Exercise: setting the pressure of Sc (Pm-3m) by changing the volume per atom

In this exercise, we look for the volume per atom at which Sc (Pm-3m) has a pressure of 3.9 GPa, to within 0.4 GPa. The calculations use revPBE in the unnamed code. You can only run the calculation at the following settings: 23.955, 25.044, 26.133, 27.221, 28.31, 29.399 and 30.488 Å³.

We start at 29.399 Å³ and get -2.3 GPa. So far the value is too low. Since a smaller volume means a higher pressure, the next run uses 26.133 Å³, which gives 1.4 GPa.

Drawing a straight line through the last two results, we expect the target at about 23.9 Å³. We run at the closest available setting, 23.955 Å³, and get 5.1 GPa. A linear estimate based on the last two runs points to about 24.7 Å³. We take the nearest available setting, 25.044 Å³, which gives 3.1 GPa. Between 23.955 Å³ and 25.044 Å³ there is no other setting to try, and the target of 3.9 GPa falls between their results. Neither result is within the tolerance. We report 25.044 Å³ as the closest, with 3.1 GPa, and note that a straight line between the two results crosses 3.9 GPa at about 24.6 Å³.

The table below lists all the runs described above, in the order in which they were made.

| volume per atom (Å³) | pressure (GPa) |
|---|---|
| 29.399 | -2.3 |
| 26.133 | 1.4 |
| 23.955 | 5.1 |
| 25.044 | 3.1 |